### A screen of crystals that contain carbon for a given minimum direct gap

We search among 9 crystals that contain carbon for one with a minimum direct gap of 3.794 eV. A difference of 0.100 eV is allowed. Each candidate is calculated in turn with PBE in GPAW 26.7.0. The atomic positions and cells had been relaxed with PBEsol before these runs. Each candidate's mean atomic mass is known in advance. It is listed below.

```
candidate,structure,mean atomic mass (u)
HfSi3C4,P3m1,38.8
Mg4CI4,I4/mmm,68.5
Fe3RuC4,R3,39.6
SrC2S2N2,C2/c,29.1
ScZnAlC2,P-4m2,32.3
BC2N,P222_1,12.2
Si2CN4,Aea2,17.7
NaC,I4_1/acd,17.5
Si2SnC3,Imm2,35.2
```

Earlier results hold a useful hint for crystals that contain carbon. Those with a higher mean atomic mass tend to have a smaller minimum direct gap. So the mean atomic mass guides the search. We start with Si2CN4. The result is 4.386 eV. This is too high. So we pick a crystal with a higher mean atomic mass: SrC2S2N2, with 29.1 u. It gives 3.819 eV. It is within the tolerance, so the search ends with this crystal.